Our task is to find, among 14 crystals of three elements, a crystal whose minimum direct gap equals 2.85 eV within 0.20 eV. Calculations with mBEEF in VASP 6.6.1 are carried out for one candidate at a time. The geometries were not optimized anew: they had been relaxed beforehand with HSE06. Each candidate's mean atomic mass is known already, and the table below lists it.

```
candidate	mean atomic mass (u)
AlCuS2 (R-3m)	39
Si3Sn3N8 (C2)	39
GaAlAs2 (I-42d)	62
Sr3SiO (Pnma)	61
ScCuS2 (R-3m)	43
LuNbO4 (I4_1/a)	55
AgSbS (Pnma)	87
NbBiO4 (I4_1/a)	61
ZnHgS2 (R3m)	83
YNbO4 (I4_1/a)	41
Pb3TeSe2 (P2/m)	151
Mg2PN3 (Cmc2_1)	20
Cu2SiS3 (Cmc2_1)	42
YCuS2 (R-3m)	54
```

Since earlier results for crystals of three elements show that a higher mean atomic mass mostly accompanies a smaller minimum direct gap, we let the mean atomic mass guide the choice. The first calculation, for Mg2PN3, yields a minimum direct gap of 5.33 eV. As the result is too high, we proceed to GaAlAs2, whose mean atomic mass of 62 u is higher. The calculation gives 1.75 eV. A linear estimate from the last two results places the target near a mean atomic mass of 49 u. The closest remaining candidate is YCuS2, with 54 u. It yields 2.81 eV. This crystal is therefore the one sought, and the search ends here.